**Biaxial strain in the (010) plane needed to reach a target density in Ba2YCu3O7 (Pmmm)**

Using PBEsol in VASP, we determine at which biaxial strain in the (010) plane the density of Ba2YCu3O7 (Pmmm) comes to 6.79 g/cm³, within 0.02 g/cm³. For this question, results exist at -4.5, -3, -1.5 and 0 % only.

A first calculation at 0 % yields 6.57 g/cm³. The value so far is too low. Since stretching a crystal usually lowers its density, the next setting to try is -3 %, which gives 6.80 g/cm³. This is close enough to 6.79 g/cm³ to stop, after two runs in total. An interpolation between the runs puts the exact value of 6.79 g/cm³ at about -2.87 %.